Adjustment of the Fermi velocity of Cr2In (I4/mmm) by variation of the shear strain between [100] and [001]

This page records a search for the shear strain between [100] and [001] that gives Cr2In (I4/mmm) a Fermi velocity of 3.298 ×10⁵ m/s, within 0.010 ×10⁵ m/s. All runs were made with r2SCAN in VASP. The runs are restricted to 0, +1.8, +3.6 and +5.4 %.

The search is started at 0 %, where 3.425 ×10⁵ m/s results. Too high a value was returned by the first run, made at an extreme setting. This left settings on a single side, of which +1.8 % was taken next. It gave 3.391 ×10⁵ m/s. From a straight line through the last two results, the target is expected near +6.7 %. The run is made at +5.4 % and gives 3.191 ×10⁵ m/s. Linear estimation from the last two runs points to about +3.5 %, so +3.6 % is used as the nearest setting. This yields 3.305 ×10⁵ m/s. Since the tolerance is satisfied, the search stops at this point, after four runs.